Runs with HSE06@PBE in GPAW 26.7.0 determine at which number of layers the band gap of Ga2TeSe (P6_3mc) equals 0.98 eV, within 0.05 eV. Before these calculations, we relax all crystal structures with r2SCAN+D3(BJ). We can run calculations only at 1, 2, 3 and 4 layers.

The first run, at 3 layers, gives 1.28 eV. The value lies above the target. A single run gives no direction, so we try 1 layer next and obtain 1.99 eV. The result moves away from the target, so we reverse the direction and run at 4 layers, obtaining 0.97 eV. This lies within the tolerance of the target, so the search ends here.